## Finding the biaxial strain in the (0001) plane that gives Li2TaNbO6 (R-3) the wanted in-plane stress

At what biaxial strain in the (0001) plane does the in-plane stress of Li2TaNbO6 (R-3) come to -2.641 GPa, within 0.600 GPa? This is settled by calculations with VASP 6.6.1 using PBEsol. It should be kept in mind that the available settings are limited to -2.4, -1.2, +1.2 and +2.4 %.

The search begins at +2.4 %, where the result is 5.503 GPa. The result so far was too high, and since more stretching needs more tensile stress, the next run used +1.2 %, which gave 2.867 GPa. Linear estimation from the two most recent results places the target near -1.3 %. The closest setting on offer is -1.2 %, where the result is -3.050 GPa. This lies within the tolerance, and the search ended there.